Out of 12 crystals that contain platinum, the aim was to find one with a density of states near the Fermi level of 0.48 states/eV per atom, allowing 0.01 states/eV per atom. Candidates were calculated one after another with PBEsol in CP2K. All crystal structures had been relaxed beforehand with r2SCAN.

We already had the mean atomic mass for all candidates, as shown in the table.

| candidate | structure | mean atomic mass (u) |
|---|---|---|
| TaPt6Mo | P-6m2 | 181 |
| CoNiPtSi6 | Imm2 | 53 |
| Al4CuPt | P4/mmm | 61 |
| Al4CoNiPt2 | Cmmm | 77 |
| CoNi2PtSi4 | Pm | 60 |
| Pt2SiGe | Pmn2_1 | 123 |
| PdPtSiGe | Pmn2_1 | 101 |
| MnPtBi | P4_2/mmc | 153 |
| Al3NiCuPt | P4mm | 66 |
| NbAl5Pt2 | I4/mmm | 77 |
| MnPtSb | P4_2/mmc | 124 |
| Al3PtRu2 | P4/mmm | 80 |

For crystals that contain platinum, earlier results indicated that a higher mean atomic mass mostly went with a higher density of states near the Fermi level. We used this to choose among the candidates.

Starting with Al3NiCuPt, we found a density of states near the Fermi level of 0.30 states/eV per atom. Since the value was below the target, the search moved to a higher mean atomic mass with MnPtSb, at 124 u, which gave 0.45 states/eV per atom. The value lay below the target, so the search moved to a higher mean atomic mass. For MnPtBi, with 153 u, the calculation gave 0.48 states/eV per atom. The value was close enough to 0.48 states/eV per atom, and the search stopped with this crystal.